### Which of the crystals that contain gold reaches a given density

This section searches 12 crystals that contain gold for a density of 10.536 g/cm³ within 0.400 g/cm³. Each candidate is calculated in turn with PBE in VASP. We start from the known mean atomic mass of the candidates, listed below.

| candidate | structure | mean atomic mass (u) |
|---|---|---|
| MnCo2Au | Pmm2 | 92.4 |
| Au3BrCl2 | Immm | 123.6 |
| NaAu7O4 | C2/m | 122.1 |
| VAu4 | I4/m | 167.8 |
| Ca6MgAu | C2/m | 57.7 |
| LiAuPdO2 | Imm2 | 68.5 |
| Cd3CoAgAu3 | P4mm | 136.9 |
| Au2PdPt | P2/m | 173.9 |
| NiAgAu2Sn4 | P2/m | 129.4 |
| Au3Bi | Pmmn | 200.0 |
| NaAgAuAs | C2/m | 100.7 |
| Au2AsPO8 | C2 | 52.3 |

The choice follows a trend from earlier results for crystals that contain gold: where the mean atomic mass is higher, the density is mostly higher as well.

1. The first candidate is Cd3CoAgAu3, and its density comes out as 12.520 g/cm³.
2. The result is too high. A lower mean atomic mass points to NaAu7O4, with 122.1 u, and the calculation gives 10.964 g/cm³.
3. We continue with NaAgAuAs, whose mean atomic mass is lower at 100.7 u, because the last result is too high. This yields 7.958 g/cm³.

None of the untried candidates has a mean atomic mass between 100.7 u and 122.1 u, the range in which the results so far and the search rule place the wanted crystal. The search therefore ends after three runs without finding it. The closest value belongs to NaAu7O4, at 10.964 g/cm³.